The aim is to find the thickness of a film with (10-10) faces at which the density of states near the Fermi level of Ta2C (CdI2 type) equals 1.01 states/eV per atom to within 0.02 states/eV per atom. I use optB86b-vdW calculations carried out with VASP 6.6.1. Before these calculations, I relaxed the crystal structures with a different method, r2SCAN. I could only run calculations at 5.4, 8, 10.7 and 13.4 Å, so the answer is restricted to these settings.

The initial run at 13.4 Å gives a value of 0.66 states/eV per atom. I began at an extreme of the setting range and obtained a value below the target. That left settings on one side only, and I continued with 8 Å, which yielded 0.87 states/eV per atom. Moving on in the same direction to 5.4 Å, since the last step fell short, I find 1.00 states/eV per atom. The result agrees with 1.01 states/eV per atom within the tolerance, which concluded the search. In total I made three runs.